**Search over biaxial strain in the (0001) plane for a target mean nearest-neighbour distance of GaIn3Sb2P2 (R3m)**

Calculations (SevenNet-0, SevenNet 0.13.0) are used to find at which biaxial strain in the (0001) plane the mean nearest-neighbour distance of GaIn3Sb2P2 (R3m) equals 2.619 Å, to within 0.001 Å. The available settings are limited to 0, +1.2, +2.4 and +3.6 %.

The search begins at +2.4 %, which gives 2.612 Å. Because stretching a crystal usually moves its atoms apart, and the value obtained so far is too low, the search was moved to +3.6 %. This run gave 2.619 Å. The result lies within the tolerance of the target, so the search was ended after two runs.